**Finding a crystal with a given minimum direct gap among crystals that contain nitrogen**

Below, 12 crystals that contain nitrogen are examined one at a time until one has a minimum direct gap within 0.20 eV of 11.35 eV. Each minimum direct gap is calculated with GLLB-SC in GPAW 26.7.0. Before these calculations, all structures had been relaxed with PBEsol.

Each candidate's mean atomic mass is known in advance and appears in the table below.

```
candidate      structure  mean atomic mass (u)
Si3N4              I-43d                    20
ScGaN2             P-6m2                    36
BN           zinc blende                    12
Ga2InN3               Cm                    49
TiSi2GeN4O2           P1                    26
Al7InN8             Cmmm                    26
CaScTlN2             R3m                    63
Si2GeN4             Imma                    26
BeCdNCl             P3m1                    43
Ba2BrN              R-3m                    92
Zr3Ge3N8              R3                    43
GaBN2                R3m                    27
```

We rely on a trend seen in earlier results for crystals that contain nitrogen. Those with a higher mean atomic mass mostly have a smaller minimum direct gap.

1. Starting with TiSi2GeN4O2, we obtain 4.80 eV.
2. Too low. Moving to a lower mean atomic mass, the search takes BN, at 12 u, which returns 11.36 eV.

This crystal is the one the search was for. It took two runs to find it.